Among 12 crystals that contain gallium, we look for one whose formation energy equals -0.97 eV/atom to within 0.10 eV/atom. The formation energy is calculated with PBEsol in CP2K, one candidate after another.

Earlier calculations provide the mean nearest-neighbour distance for each of the candidates, and we collect these values in the table that follows.

| candidate | structure | mean nearest-neighbour distance (Å) |
|---|---|---|
| ScGaO3 | R3c | 1.967 |
| Ga2In3Sb5 | C2 | 2.729 |
| NaGaS2 | I-42d | 2.412 |
| AlGaCu2Te2Se2 | C2 | 2.471 |
| La2ZnGaNi8 | P-6m2 | 2.502 |
| AlGa3In6P10 | C2 | 2.467 |
| Al2GaSbAs2 | Cm | 2.510 |
| GaIn6As6P | R3m | 2.600 |
| LuGaO3 | C2/m | 2.000 |
| Ga4CdNiBi4 | C222 | 2.736 |
| CaGa2 | cubic Laves | 2.932 |
| ScGaIn2O6 | R3 | 2.052 |

Since earlier results for crystals that contain gallium mostly pair a larger mean nearest-neighbour distance with a higher formation energy, we can use the mean nearest-neighbour distance to steer the search among these candidates.

Our first choice is AlGa3In6P10, for which we obtain -0.29 eV/atom. This is too high, so a crystal with a smaller mean nearest-neighbour distance is chosen next: NaGaS2, with a mean nearest-neighbour distance of 2.412 Å. It gives -0.98 eV/atom. The result lies close enough to the target of -0.97 eV/atom, and this crystal is therefore the one sought.